Finding the share of Se replaced by S at which Cu2HgSnSe4 (I-42m) reaches a given mean nearest-neighbour distance

Consider Cu2HgSnSe4 (I-42m). Calculations with SOGGA in VASP are used to find the share of Se replaced by S at which its mean nearest-neighbour distance equals 2.34 Å, to within 0.01 Å. Runs are available only at 0, 25, 50, 75 and 100 %, and no intermediate settings may be used.

Our first run is made at 25 %, and it gives 2.37 Å. That lies too high, but with only one result we cannot yet tell which way to move. A second run at 75 % gives 2.34 Å. That is close enough to 2.34 Å to meet the tolerance, and the search is therefore finished.